Search among 14 crystals that contain indium for one with a band gap of 1.51 eV, with a tolerance of 0.10 eV. The band gap of each candidate is calculated in turn, with LAK in VASP. No relaxation was part of these runs. The structures had already been relaxed with PBEsol.

Already available for every candidate is the mean atomic mass, listed here.

```
candidate   structure  mean atomic mass (u)
Sc2GaIn3N6       C2/m                    49
Al2GaInN4        P3m1                    37
GaIn2W2C         Amm2                   113
BaInBi         I4_1md                   154
InAg3            Cmmm                   110
YSc3In2N6        C2/m                    45
Y2InPdSn4      P4/mmm                   109
In2O            Pn-3m                    82
InSe             Pnnm                    97
GaInP2            R3m                    62
MgGaInO4          R3m                    39
YGaInP3          C2/m                    61
VInSi2O8        I-4m2                    29
TaInO4           P2/c                    60
```

Among crystals that contain indium, a higher mean atomic mass has mostly gone with a smaller band gap in earlier results, so the choice is made with that in mind.

1. For InAg3, the first candidate, the calculated band gap is 0.00 eV.
2. Since this falls short, a candidate with a lower mean atomic mass is chosen: GaInP2 (62 u), which returns 1.60 eV.

This is the crystal we were looking for, so the search stops here.